For PbSe (rock salt), the task is to locate the biaxial strain in the plane normal to [001] that gives a shortest interatomic distance of 3.082 Å, with a tolerance of 0.001 Å. The runs are done with r2SCAN in the unnamed code. We cannot choose the setting freely, because runs are possible only at 0, +0.5, +1, +1.5, +2 and +2.5 %.

The search begins at 0 %, where the value is 3.089 Å. Since the first run, made at the end of the range, gave a value that was too high, every setting that could lower it lies on the same side. We take +1.5 % next and find 3.079 Å.

From a straight line through the two latest points, the target should lie near +1.05 %. The closest setting available, +1 %, yields 3.082 Å. This agrees with the target within the tolerance, which concludes the search.

The following table summarises the runs made, keeping the order in which they were done.

| strain (%) | shortest distance (Å) |
|---|---|
| 0 | 3.089 |
| 1.5 | 3.079 |
| 1 | 3.082 |